The aim is to establish, by EAM calculations in LAMMPS 22 Jul 2025, the biaxial strain in the (0001) plane at which the strain normal to the plane of CoMo (R-3m) equals 0.869 % to within 0.090 %. The settings that can be calculated are -1.5, -0.75, +0.75 and +1.5 %. Values in between cannot be run.

Starting at −0.75 %, the value obtained is 0.446 %.
It is known that a crystal that is stretched in a plane usually gets thinner across it. As the present value is too low, the next run uses −1.5 %, which returns 0.888 %.
The result is within tolerance of the target of 0.869 %, and the search closes here.
Interpolated between runs, the setting for exactly 0.869 % is approximately −1.468 %.